Dependence of the lattice parameter a of Si2SnPb5 (P3m1) on pressure

This section determines the pressure at which the lattice parameter a of Si2SnPb5 (P3m1) reaches 4.663 Å, within 0.010 Å, using PBE calculations in the unnamed plane-wave code. Calculations are available only at the settings 0, 1.5, 3 and 6 GPa.

The first run, at 6 GPa, gives 4.420 Å. It is known that pressure usually shortens the lattice parameters. As the result so far is too low, the search moves to 3 GPa, where the value is 4.524 Å. The last two runs, joined by a straight line, point to roughly -1.0 GPa. At 0 GPa, the closest setting that can be used, the result is 4.657 Å. With 4.657 Å at 0 GPa, the target of 4.663 Å is reached after three runs.